This section searches for the thickness of a film with (10-10) faces that brings the minimum direct gap of ZnSe (wurtzite) to 2.09 eV, within 0.02 eV. All runs use PBE+U in VASP. The calculations use crystal structures that we relax beforehand with PBEsol. The calculations are possible at 3.4, 6.9, 10.3 and 13.8 Å and at no other setting.

We start at 3.4 Å and obtain 2.59 eV.

I start at one end of the range, and the result is too high. This leaves settings on one side only. With 10.3 Å, the value becomes 2.08 eV. This lies within the tolerance of the target, so the search ends after two runs.